V3Sn (Pm-3n): lattice parameter a against share of V replaced by Mo

For V3Sn (Pm-3n), the lattice parameter a should be 4.904 Å, within 0.001 Å. Which share of V replaced by Mo gives this? HISS calculations in the unnamed code are used to find out. Runs are possible only at 0, 4.17, 8.33 and 16.67 %.

Start at 4.17 %. The result is 4.897 Å.

Too low. One point cannot show the direction. We try 8.33 % and get 4.904 Å.

This is within the tolerance of the target value. We stop here after two runs.